A crystal with a maximum zone-centre phonon frequency without LO shift of 455 cm⁻¹, within a tolerance of 20 cm⁻¹, is sought among 10 crystals that contain lithium. Calculations are performed one crystal at a time, with MACE-MPA-0 in MACE.

Earlier calculations provide the bulk modulus for every candidate, as shown below.

```
candidate           bulk modulus (GPa)
Li7InO4 (Pmmm)                   56.06
LiLu4AlTe8 (F-43m)               32.11
LiAg3I4 (C2/m)                   27.12
Li2PtOsO6 (R-3)                 137.75
Li3AlGa2O6 (P-31m)              125.13
Sr4LiMg (I422)                   15.35
Li4Mg2SiSn (Cmm2)                39.71
LiInTe2 (R3m)                    22.51
LiScO2 (P-6m2)                  109.59
LiBiO3 (R3c)                     80.33
```

In earlier results for crystals that contain lithium, the bulk modulus and the maximum zone-centre phonon frequency without LO shift mostly rise together: a higher bulk modulus goes with a higher maximum zone-centre phonon frequency without LO shift. This trend is used in selecting the next candidate.

A first calculation for Li3AlGa2O6 gave a maximum zone-centre phonon frequency without LO shift of 630 cm⁻¹.

To bring the value down, the search moved to a lower bulk modulus: LiScO2, with 109.59 GPa, gave 460 cm⁻¹.

The result lies within the tolerance, and the crystal is taken as the one that was looked for.